This section finds the biaxial strain in its plane that gives SnS2 (single layer) a maximum zone-centre phonon frequency without LO shift of 338 cm⁻¹, within 1 cm⁻¹. All runs used PBE as implemented in VASP 6.6.1. Only 0, +0.75, +1.5 and +3 % are available as settings for the runs.

Starting at +0.75 %, we obtain 340 cm⁻¹. Since the result is too high, we tried 0 % to see the trend. It gives 346 cm⁻¹. The value moved away from the target. The next run, at +1.5 % on the other side, gives 335 cm⁻¹. The target of 338 cm⁻¹ lies between the results for +0.75 % and +1.5 %. These settings are neighbours. Neither result is within the tolerance, so the search ends without a match. The closest result, 340 cm⁻¹, came from +0.75 %. Interpolating linearly between the two gives about +1.05 %.